Target: a minimum direct gap of 0.597 eV for W2Te3Se (P3m1), within 0.020 eV. The biaxial strain in the (0001) plane is varied. Runs use LDA in Elk. The calculations use structures relaxed beforehand with rVV10. Runs are available only at 0, +1.2, +2.4 and +3.6 %.

Starting at 0 % gives 0.752 eV. Since the first value was too high and came from an end setting, the search can only move one way. It moves to +1.2 %, which gives 0.645 eV.

The last step went the right way, but not far enough. The next run is at +2.4 %, further on. It gives 0.553 eV. The search ends without a match. +1.2 % and +2.4 % are neighbours, and 0.597 eV falls between their results. Neither is close enough. Closest: +2.4 % at 0.553 eV. Linear interpolation puts the target near +1.8 %.